This part asks at which biaxial strain in the (001) plane the in-plane stress of ZrTiSi2Ge2 (F222) comes to 2.089 GPa, with a tolerance of 0.400 GPa. To answer this, calculations were run with PBEsol in SIESTA 5.4.2. Only a fixed set of settings is available for the runs, namely -1.5, -0.75, +0.75 and +1.5 %.

The search starts at +1.5 %, where the result is 4.044 GPa.

The current result is too high. From physics it is known that more stretching needs more tensile stress. Following this, the next run used −0.75 % and gave −2.303 GPa.

The last two results suggest, using a straight line, that the target lies at about +0.81 %. The run at +0.75 %, the nearest available setting, gives 2.142 GPa.

With this value inside the tolerance, the search is finished.

The table below lists all the runs described above, in the order in which they were made.

| strain (%) | in-plane stress (GPa) |
|---|---|
| 1.5 | 4.044 |
| −0.75 | −2.303 |
| 0.75 | 2.142 |